Calculations with SCC-DFTB in DFTB+ are used to find the strain along [11-20] under uniaxial stress at which the band gap of Si (P6_3/mmc) comes to 1.22 eV, within 0.01 eV. For this question, results can be obtained at 0, +0.5, +1 and +1.5 % only.

A first run was made at 0 %, giving 1.26 eV. Since the first run, at an extreme setting, gave a value that was too high, the settings on one side only are left. The next run is made with +1 %, giving 1.17 eV. A straight line through the last two runs reaches the target at about +0.44 %. The nearest available setting, +0.5 %, was run next and gave 1.22 eV. As the target is reached within the tolerance, the search is stopped. Three runs were made in all.